The goal is the biaxial strain in the (001) plane at which ScGaSiGeO7 (P1) has a volume per atom of 11.05 Å³, to within 0.02 Å³. Each run uses PBEsol in VASP 6.6.1. Runs are possible only at -3, -2, -1 and 0 %.

We start at −3 % and get 10.91 Å³. The result is too low, and stretching a crystal usually gives it more volume. So −1 % is the next setting. It yields 11.18 Å³.

A linear estimate from the last two points gives about −2.0 %. We run the closest available setting, −2 %, and get 11.04 Å³. The target is 11.05 Å³, and this result lies within the tolerance. We stop here.